### Determination of the thickness of a film with (11-20) faces that gives ZrMoN2 (P-6m2) the required work function

The question addressed here is which thickness of a film with (11-20) faces gives ZrMoN2 (P-6m2) a work function of 3.809 eV, with a tolerance of 0.004 eV. The answer is obtained from PBE calculations in CP2K 2026.2. All calculations were performed on structures that had been relaxed beforehand with PBEsol. The set of admissible settings is restricted to 4.4, 5.9, 7.3 and 8.8 Å.

At 7.3 Å, the starting point, the calculation returns 3.800 eV.
This is too low. Since a single run does not show in which direction to move, a second run is made at 8.8 Å, giving 3.810 eV.
This is sufficiently close to 3.809 eV, and the search concludes at this point.